Ge2PbC (P3m1): pressure needed for a given mean nearest-neighbour distance

Looking for the pressure that gives Ge2PbC (P3m1) a mean nearest-neighbour distance of 2.2142 Å (within 0.0020 Å). Using r2SCAN+rVV10 in VASP. The available settings are 0, 2, 4 and 6 GPa. Nothing in between can be run.

Run 1, at 0 GPa, gives 2.2273 Å. So far the value is too high. We know that pressure usually brings the atoms closer together. That points to 2 GPa, which gives 2.2146 Å. This meets the target of 2.2142 Å. Done after two runs.